A worked search: maximum gap near the Fermi level across gallium-doped crystals that contain arsenic

We have 12 gallium-doped crystals that contain arsenic. We want one with a maximum gap near the Fermi level of 0.38 eV, give or take 0.05 eV. Each candidate is calculated in turn, using r2SCAN in VASP 6.6.1.

Each candidate's distance to the site's neighbours is known from earlier calculations. The table lists them.

\begin{tabular}{lrrr}
\hline
candidate & crystal structure & defect & mean distance to neighbours (Å) \\
\hline
Al3BAs4 & R3m & Ga-doped, cell of 32 atoms & 2.421 \\
Al7Sb3As4 & R3m & Ga-doped, cell of 42 atoms & 2.513 \\
Al3BiSbAs & P3m1 & Ga-doped, cell of 24 atoms & 2.598 \\
Sr3AlAs3 & Cmce & Ga-doped, cell of 28 atoms & 2.509 \\
Al5As2P3 & R3m & Ga-doped, cell of 30 atoms & 2.414 \\
MgGeAs2 & I-42d & Ga-doped, cell of 32 atoms & 2.449 \\
In2AsP & R3m & Ga-doped, cell of 28 atoms & 2.446 \\
SrCd2AsP & P4mm & Ga-doped, cell of 30 atoms & 2.895 \\
Al3As2P & I-4m2 & Ga-doped, cell of 30 atoms & 2.450 \\
In4AsP3 & R3m & Ga-doped, cell of 32 atoms & 2.428 \\
CdAs2 & I4\_122 & Ga-doped, cell of 24 atoms & 2.635 \\
AlInSbAs & R3m & Ga-doped, cell of 28 atoms & 2.603 \\
\hline
\end{tabular}

Here a rule from gallium-doped crystals that contain arsenic helps. As the distance to the site's neighbours goes up, the maximum gap near the Fermi level mostly goes down in these crystals. We choose accordingly. We begin with Ga-doped Sr3AlAs3. Its calculated maximum gap near the Fermi level is 1.16 eV. Above the target, so the next candidate should have a larger distance to the site's neighbours. Ga-doped CdAs2, at 2.635 Å, gives 0.29 eV. Draw a straight line through the last two results. It puts the target at a distance to the site's neighbours of about 2.622 Å. Of the candidates left, Ga-doped AlInSbAs comes nearest, at 2.603 Å. It gives 0.38 eV. We have found the crystal we were looking for. The search is over.